Among 11 crystals of space group P6_3/mmc that contain tin, we look for one with a Debye temperature of 377.6 K, to within 8.0 K. Calculations use PET-OMat-S in UPET, one candidate per run. We start from the mean nearest-neighbour distance of each candidate, known from earlier calculations:

<table>
<tr><th>candidate</th><th>mean nearest-neighbour distance (Å)</th></tr>
<tr><td>Sn</td><td>2.8788</td></tr>
<tr><td>TiCoSn</td><td>2.6288</td></tr>
<tr><td>Ti2SnB</td><td>2.4122</td></tr>
<tr><td>Ti2SnP</td><td>2.5396</td></tr>
<tr><td>Pt2Sn3</td><td>2.7628</td></tr>
<tr><td>FeMoSn</td><td>2.6311</td></tr>
<tr><td>Ni2Sn</td><td>2.5290</td></tr>
<tr><td>Mg2PtSn</td><td>2.7240</td></tr>
<tr><td>HfCuSn</td><td>2.7488</td></tr>
<tr><td>Cr3Sn</td><td>2.4647</td></tr>
<tr><td>Mg3Sn</td><td>3.1726</td></tr>
</table>

Earlier results for crystals of space group P6_3/mmc that contain tin show that those with a larger mean nearest-neighbour distance mostly have a lower Debye temperature. We use this to guide the choice. The calculation for Mg2PtSn, our first candidate, gives a Debye temperature of 261.6 K. The result is below the target, which points to a crystal with a smaller mean nearest-neighbour distance. For Ti2SnB, with a mean nearest-neighbour distance of 2.4122 Å, the value obtained is 475.0 K. Following a straight line through the last two points, we look for a mean nearest-neighbour distance near 2.5545 Å. That leads to Ti2SnP (2.5396 Å), with a result of 377.3 K. That matches the target within the tolerance. This crystal is the one we were looking for.